# Tuning the transverse strain of InAlSb2 (P-4m2) by strain along [100] under uniaxial stress

Problem: for InAlSb2 (P-4m2), which strain along [100] under uniaxial stress brings the transverse strain to 0.248 % within 0.030 %? Each trial is a PBE+D3(BJ) calculation in CP2K. Runs are possible only at -1, -0.5, +0.5 and +1 %.

A first run at +1 % yields −0.272 %. So far the result is too low, and a crystal that is stretched in one direction usually shrinks across it. This points to −0.5 %, which gives 0.130 %.

A straight line through the last two runs reaches the target at about −0.94 %. The nearest available setting is −1 %, which gives 0.262 %. This lies within the tolerance, so the search ends after three runs.